At which pressure does the lattice parameter c of BiSbS3 (Immm) reach 20.7748 Å, within 0.1000 Å? Answered by r2SCAN+D3(BJ) calculations in VASP 6.6.1. Only 0, 2, 4 and 6 GPa are available as settings.

At 4 GPa the result is 20.5521 Å.

Value too low. Because pressure usually shortens the lattice parameters, the search moves to 2 GPa. Result: 21.0559 Å.

2 GPa and 4 GPa are neighbouring settings, and the target of 20.7748 Å falls between their results, yet neither result is within tolerance. The search ends without a match. The closest result is 20.5521 Å, for 4 GPa. Linear interpolation puts the target at about 3.1 GPa.